Finding the share of Ga replaced by Ti for a target heat capacity at 300 K in GaN (rock salt)

We look for the share of Ga replaced by Ti at which GaN (rock salt) has a heat capacity at 300 K of 18.32 J/(K·mol of atoms). A deviation of up to 0.08 J/(K·mol of atoms) is accepted. The calculations use PET-OMAD-S in UPET. The only settings that can be computed are 0, 25, 50, 75 and 100 %.

We begin with a run at 25 %. This gives 20.41 J/(K·mol of atoms).

The result is above the target. A single run gives no direction. So a second run follows at 75 %, and it gives 18.57 J/(K·mol of atoms).

The last step went the right way but not far enough. The next run is at 100 %, further on. It gives 18.37 J/(K·mol of atoms).

The result lies within the tolerance. The search took three runs in total.